The search covers 13 crystals of space group P-42_1m, with a target minimum direct gap of 1.644 eV and a tolerance of 0.100 eV. Calculations are made with HSE06 in VASP 6.6.1, one candidate at a time. Relaxation of the crystal structures had been carried out with PBEsol in advance. Known values of the mean atomic mass for all candidates are as follows.

| candidate | mean atomic mass (u) |
|---|---|
| HfAg4Se2S2 | 92.45 |
| TiGeO4 | 30.75 |
| AlPO4 | 20.33 |
| HfTiO4 | 48.39 |
| GeSnO4 | 42.56 |
| YAgTe2 | 112.99 |
| WO3 | 57.96 |
| TaAlO4 | 45.32 |
| AlAsO4 | 27.65 |
| TiAg4Se2S2 | 77.93 |
| AlBiO4 | 49.99 |
| VAlO4 | 23.65 |
| SiGeO4 | 27.45 |

Earlier results for crystals of space group P-42_1m show that those with a higher mean atomic mass mostly have a smaller minimum direct gap. This is used to guide the choice of candidates.

For SiGeO4, the first candidate, the minimum direct gap comes out as 4.877 eV. This is too high, so a crystal with a higher mean atomic mass is taken next: HfAg4Se2S2, with 92.45 u. It gives 2.380 eV. From a straight line through the two latest results, a mean atomic mass of about 111.61 u is expected. Of the remaining crystals, YAgTe2 (112.99 u) is nearest, giving 1.621 eV. The crystal sought is thus identified after three runs.